# Finding the biaxial strain in the (001) plane that gives Si (diamond) a target minimum optical phonon frequency

We search for the biaxial strain in the (001) plane at which the minimum optical phonon frequency of Si (diamond) reaches 541 cm⁻¹ within 1 cm⁻¹, computing each run with MS2 in VASP 6.6.1. Runs are possible only at -2, -1, +1 and +2 %, and the search therefore stays within this set.

The first run, at +1 %, gives 527 cm⁻¹. The result falls short of the target. We test -1 % to learn which way the value moves and get 541 cm⁻¹. At -1 % the value is 541 cm⁻¹, close enough to 541 cm⁻¹. The search takes two runs.